### Data on Cd2TeSe (R3m): volume per atom versus biaxial strain in the (0001) plane

At which biaxial strain in the (0001) plane does the volume per atom of Cd2TeSe (R3m) come to 33.4 Å³, within 0.1 Å³? The question was answered with PBE calculations carried out in CP2K 2026.2. Runs are available at -2.4, -1.2, 0, +1.2 and +2.4 % and at no other settings, which means the setting in question can only be one of these.

Starting at +2.4 %, the calculation gives 34.2 Å³.

It is known that stretching a crystal usually gives it more volume. With the current value too high, this pointed the search toward 0 %, and the run there gave 33.2 Å³.

Since the results at 0 % and +2.4 % bracket the target, +1.2 %, which lies between them, is tried next. It gives 33.7 Å³.

Although 33.4 Å³ falls between the results of the adjacent settings 0 % and +1.2 %, neither lies within the tolerance, so the search ends without a match. The best available setting is 0 %, giving 33.2 Å³, and interpolating linearly between the two results gives about +0.5 %.